Sought: the pressure at which the lattice parameter a of TiAl (P4/mmm) reaches 2.7780 Å, within 0.0020 Å. This is answered by calculations with PBEsol in GPAW 26.7.0. Calculations are possible at 0, 1.5, 3 and 6 GPa and at no other setting.

The first run is made at 6 GPa. Result: 2.7569 Å. So far the result is too low. It is known that pressure usually shortens the lattice parameters. The next setting was therefore 1.5 GPa, which gave 2.7872 Å.

A straight line through the last two runs reaches the target at about 2.9 GPa. The nearest available setting, 3 GPa, gives 2.7766 Å. With this, the target of 2.7780 Å is matched within the tolerance. The search ends here.

A summary of every run is given below, in the order of execution.

```
pressure (GPa)   a (Å)
6               2.7569
1.5             2.7872
3               2.7766
```